## A target ionisation energy among films that contain lead

Among 11 films that contain lead, a crystal with an ionisation energy of 5.34 eV within 0.06 eV is sought. The ionisation energy is calculated for one candidate at a time, with r2SCAN in the unnamed plane-wave code.

For each candidate, the band gap has been obtained in earlier calculations. The values are as follows.

<table>
<tr><th>candidate</th><th>crystal structure</th><th>film</th><th>band gap (eV)</th></tr>
<tr><td>Pb2TeSe(001)</td><td>C2/m</td><td>14.5 Å</td><td>0.83</td></tr>
<tr><td>ZnPbO2(010)</td><td>P2_1/m</td><td>5.5 Å</td><td>2.90</td></tr>
<tr><td>SrZrTiPbO6(100)</td><td>I-4</td><td>8.6 Å</td><td>2.90</td></tr>
<tr><td>Pb2SeS(110)</td><td>P2/m</td><td>11.0 Å</td><td>0.99</td></tr>
<tr><td>K2Ge2Pb2O7(10-10)</td><td>P-3</td><td>15.0 Å</td><td>2.88</td></tr>
<tr><td>SnPb3O6(11-20)</td><td>R-3</td><td>5.9 Å</td><td>1.55</td></tr>
<tr><td>Pb3O4(100)</td><td>Pbam</td><td>13.6 Å</td><td>1.59</td></tr>
<tr><td>Pb3Se2S(010)</td><td>Immm</td><td>6.0 Å</td><td>1.79</td></tr>
<tr><td>CdPbAsP(010)</td><td>Cc</td><td>4.3 Å</td><td>1.03</td></tr>
<tr><td>TlPbI3(110)</td><td>Cmcm</td><td>13.1 Å</td><td>2.69</td></tr>
<tr><td>Pb7SeS6(100)</td><td>C2/m</td><td>8.6 Å</td><td>0.96</td></tr>
</table>

Among films that contain lead, a larger band gap has mostly gone with a higher ionisation energy in earlier results. The choice of candidate is guided by this. For Pb2TeSe(001), the first candidate, an ionisation energy of 4.24 eV is obtained. As the last value lies below the target, Pb3Se2S(010), with a larger band gap of 1.79 eV, follows. It yields 4.60 eV. With the result too low, K2Ge2Pb2O7(10-10) is calculated next, as its band gap of 2.88 eV is larger. The value obtained is 4.97 eV. A larger band gap is sought because the last value is too low. The candidate ZnPbO2(010) (2.90 eV) is taken and gives 5.30 eV. This crystal is therefore the one sought, and the search ends after four runs.